### Matching a desired maximum zone-centre phonon frequency without LO shift within crystals of space group Amm2

Which of 17 crystals of space group Amm2 has a maximum zone-centre phonon frequency without LO shift of 296 cm⁻¹, within 20 cm⁻¹? To answer this, the maximum zone-centre phonon frequency without LO shift is calculated candidate by candidate at the PBE level using VASP 6.6.1.

For each candidate, the mean nearest-neighbour distance is already available from earlier calculations and is reported below.

```
candidate	mean nearest-neighbour distance (Å)
ZrTiGe2	2.6703
Sr2TiPbO6	2.0751
Al4BiP3	2.4329
CaTiO3	1.9738
CaZn3Te4	2.7180
Al4As3P	2.4361
AlGa3Bi2P2	2.5250
KLaTi2O6	2.0657
Sr2ZrHfO6	2.1845
TiGe2SnO6	1.9210
WMoO6	1.7989
Al4SbAs3	2.5099
PbZrO3	2.1134
In4SbP3	2.6174
Ga4SbAsP2	2.4490
ZrGeO3	1.9580
SiGe7	2.4585
```

Among crystals of space group Amm2, previous calculations show that a larger mean nearest-neighbour distance generally accompanies a lower maximum zone-centre phonon frequency without LO shift. The selection is informed by this correlation. The first candidate, ZrTiGe2, gives a maximum zone-centre phonon frequency without LO shift of 266 cm⁻¹. As this falls short of the target, a crystal with a smaller mean nearest-neighbour distance is chosen next: In4SbP3, with 2.6174 Å, which gives 291 cm⁻¹. As this matches the target within the tolerance, the crystal sought has been found and the search terminates.